**Al2SbAs (P3m1): finding the share of As replaced by P that gives a chosen mean nearest-neighbour distance**

Goal: find the share of As replaced by P at which Al2SbAs (P3m1) has a mean nearest-neighbour distance of 2.54 Å (±0.01 Å). All runs used PBE in the unnamed code. Runs are only available at 0, 33.3, 66.7 and 100 %.

The first run, at 66.7 %, gives 2.49 Å.

Too low. With one point the direction is unclear, so a second run at 100 % gives 2.47 Å.

Wrong direction, so next is 33.3 % on the other side: 2.50 Å.

That moved the right way but too little. At 0 % I get 2.54 Å.

This is within the tolerance, and the search is done.